The search covers 15 crystals that contain vanadium and looks for a density of states near the Fermi level of 1.58 states/eV per atom within 0.05 states/eV per atom. Each candidate is calculated in turn with PBEsol in Quantum ESPRESSO. The volume per atom of every candidate is known from earlier calculations and is listed below.

\begin{tabular}{lrr}
\hline
candidate & structure & volume per atom (Å³) \\
\hline
VS2 & rutile & 16.68 \\
V3Si & Pm-3n & 12.56 \\
VZn6Mo & P4/mmm & 13.46 \\
V3Pd & Cu3Au type & 13.48 \\
V2MnNi & P4/mmm & 11.57 \\
V3P2Se3 & P-62m & 15.71 \\
Hf3VC2N2 & P3m1 & 11.37 \\
V6SiGe & P-6m2 & 13.03 \\
La2VMoN4 & P-6m2 & 12.10 \\
VN & WC type & 8.33 \\
V2CN & P-6m2 & 10.02 \\
TiVWC & P6\_3mc & 12.81 \\
V2Ni & antifluorite & 13.95 \\
Hf2VC3 & I4/mmm & 11.18 \\
Nb2VCN2 & C2 & 10.14 \\
\hline
\end{tabular}

Among crystals that contain vanadium, earlier results show that a larger volume per atom mostly goes with a higher density of states near the Fermi level. This guides the choice of candidates.

1. Starting with VN, the result is 0.15 states/eV per atom.
2. Next, with a larger volume per atom: V2Ni (13.95 Å³), giving 1.81 states/eV per atom.
3. The last two results give a linear estimate of about 13.17 Å³ for the volume per atom, so V6SiGe, at 13.03 Å³, is next. It gives 1.22 states/eV per atom.
4. From a straight line through the last two runs, the target lies near a volume per atom of 13.59 Å³. V3Pd (13.48 Å³) is nearest among the rest and gives 1.61 states/eV per atom.

The crystal therefore meets the target 1.58 states/eV per atom, which completes the search.